Runs with MACE-MPA-0 in MACE are used to find the pressure that brings the change in volume per atom of NbN (WC type) to -2.3 %, within 0.1 %. Calculations are available only at 3, 6, 9 and 12 GPa.

At 3 GPa, the first run gives -0.7 %. At the first setting, which lies at one end of those available, the value is too high. It follows that the next candidate is 9 GPa. This run gives -2.1 %. The step was in the right direction but too short. Going on to 12 GPa gives -2.7 %. No setting meets the target of -2.3 %. It lies between the results for 9 GPa and 12 GPa, and the closer of these is 9 GPa with -2.1 %. Linear interpolation places the target near 10.0 GPa.